Calculations with PBEsol, carried out in VASP 6.6.1, were used to determine the strain along [001] under uniaxial stress at which the transverse strain of Fe7Co5Ni2 (P2/m) equals 0.8 % within 0.1 %. Calculations are available only at the following settings: -2, -1, +1 and +2 %.

The run at +1 %, the first of the series, gives −0.4 %. As a crystal that is stretched in one direction usually shrinks across it, and the value obtained so far was too low, the search continued with −1 %. The result was 0.4 %. From the last two points, a linear estimate puts the target at roughly −2.0 %. The nearest setting is −2 %, where the result is 0.9 %. The search therefore ends, having required three runs in total.

For reference, every run described above is collected in the table below, in chronological order.

| strain (%) | transverse strain (%) |
|---|---|
| 1 | −0.4 |
| −1 | 0.4 |
| −2 | 0.9 |